# Tuning the maximum zone-centre phonon frequency without LO shift of SiGeO4 (Cmmm) by strain along [001] under uniaxial stress

The question is which strain along [001] under uniaxial stress brings the maximum zone-centre phonon frequency without LO shift of SiGeO4 (Cmmm) to 1011.17 cm⁻¹, within 0.70 cm⁻¹. It is answered by rigid-ion Morse calculations carried out with LAMMPS 22 Jul 2025. Runs are available at -2, -1, 0, +1 and +2 % and at no intermediate or further settings.

Starting at 0 %, the calculated value is 1002.95 cm⁻¹. The first value is under the target. To find which way to go, +2 % is tried next, which gives 995.86 cm⁻¹. A linear estimate from the last two results gives about -2.3 %. The closest setting that can be used is -2 %, and it gives 1010.77 cm⁻¹. This is within the tolerance, so the search ends after three runs.